Calculations with rigid-ion Morse in LAMMPS 22 Jul 2025 are used to find the pressure at which SrCaTi2O6 (I-42m) has a volume per atom of 11.44 Å³. A deviation of up to 0.02 Å³ is accepted. Only 0, 2, 4 and 6 GPa are possible as settings for the runs.

The first setting is 6 GPa, and it gives 11.33 Å³.

The current result is too low, and pressure lowers the volume per atom. The search therefore continues with 2 GPa, which gives 11.57 Å³.

Drawing a straight line through the last two results puts the target near 4.2 GPa. The next run is at 4 GPa, the nearest setting available, and gives 11.45 Å³.

This result is close enough to the target, so no further run is needed.